The task was to find which of 12 crystals that contain germanium has a density of states near the Fermi level of 0.45 states/eV per atom, within 0.02 states/eV per atom. The density of states near the Fermi level was calculated for one candidate at a time with LDA in FLEUR. Before these calculations, all structures were relaxed with r2SCAN+D3(BJ).

The mean atomic mass was known for each candidate in advance:

```json
[
  {"candidate": "GeSnSe4", "structure": "P2/m", "mean atomic mass (u)": 85},
  {"candidate": "GeTeSe", "structure": "P3m1", "mean atomic mass (u)": 93},
  {"candidate": "GeC", "structure": "WC type", "mean atomic mass (u)": 42},
  {"candidate": "Ga2GeTe4", "structure": "R-3m", "mean atomic mass (u)": 103},
  {"candidate": "GeSeS", "structure": "P2_1/m", "mean atomic mass (u)": 61},
  {"candidate": "GeC", "structure": "rock salt", "mean atomic mass (u)": 42},
  {"candidate": "GeSeS", "structure": "P2/m", "mean atomic mass (u)": 61},
  {"candidate": "Sc2GeTe4", "structure": "R-3m", "mean atomic mass (u)": 96},
  {"candidate": "GeSe2", "structure": "R-3m", "mean atomic mass (u)": 77},
  {"candidate": "Al2GeTe4", "structure": "R-3m", "mean atomic mass (u)": 91},
  {"candidate": "GeC", "structure": "NiAs type", "mean atomic mass (u)": 42},
  {"candidate": "GeSnSe4", "structure": "P-3m1", "mean atomic mass (u)": 85}
]
```

Previous results for crystals that contain germanium had shown that a higher mean atomic mass was mostly accompanied by a higher density of states near the Fermi level, and the next pick was based on this. The first candidate was GeC (NiAs type), with a density of states near the Fermi level of 0.26 states/eV per atom. With the result too low, the search moved to a higher mean atomic mass: GeSeS (P2_1/m) (61 u), which gave 0.13 states/eV per atom. The result for GeSeS (P2_1/m) moved away from the target, contrary to the rule of thumb, so the mean atomic mass was not all that counted. The search continued. Since the value fell short of the target, GeTeSe was chosen for its higher mean atomic mass of 93 u. The result was 0.58 states/eV per atom. To bring the value down, a lower mean atomic mass was needed. GeSe2, at 77 u, was calculated and returned 0.44 states/eV per atom. This crystal matched the requirement, and the search ended after four runs.